## A search over the pressure for a target lattice parameter a of KGeAsCl2 (P-6m2)

We seek the pressure at which KGeAsCl2 (P-6m2) has a lattice parameter a of 4.1664 Å. A deviation of 0.0100 Å is accepted. The lattice parameter a is calculated with LAK, using VASP. Runs are possible at 0, 1.5, 3 and 4.5 GPa, and at no other setting.

The first setting is 3 GPa. It gives 4.2406 Å.

So far the result is too high. It is known that pressure usually shortens the lattice parameters. The search therefore moves to 4.5 GPa. The value there is 4.1677 Å.

The result is close enough to 4.1664 Å. The search is complete after two runs.